The question was which of 12 crystals of three elements comes to a band gap of 0.226 eV, within 0.050 eV. I calculated the band gap one candidate at a time with LDA in GPAW 26.7.0 with local orbitals. The geometries come from an earlier relaxation with PBEsol, not from these calculations. The table below lists the mean atomic mass of each candidate, which was already known.

```
candidate,mean atomic mass (u)
HfGeO4 (Cmmm),53
Cd4TeSe3 (Cm),102
ZnHgSe2 (P3m1),106
Mg2PCl (P-6m2),29
CaCd2P2 (P-3m1),65
TiSiO4 (Cmmm),23
GaInTe2 (I4/mcm),110
VCu3S4 (P-43m),46
Si2GeO6 (C2),25
Al2CuSn (P4mm),59
Ga2InP3 (P3m1),58
ZrGaH3 (Cmcm),33
```

Among crystals of three elements, a higher mean atomic mass has mostly gone with a smaller band gap in earlier results, which helped decide which candidate to try.

To begin with I took Mg2PCl, which gave 0.896 eV. Since the result was above the target, I moved to VCu3S4, with a higher mean atomic mass of 46 u, and got 0.993 eV. Contrary to the rule of thumb, VCu3S4 took the value further from the target, which shows that the mean atomic mass does not decide everything. The search went on nonetheless. Since the result was above the target, I moved to CaCd2P2, with a higher mean atomic mass of 65 u, and got 0.812 eV. Being too high, the result pointed to a crystal with a higher mean atomic mass. That was Cd4TeSe3, at 102 u, with a result of 0.205 eV. That matches 0.226 eV, so this crystal is the one the search was after.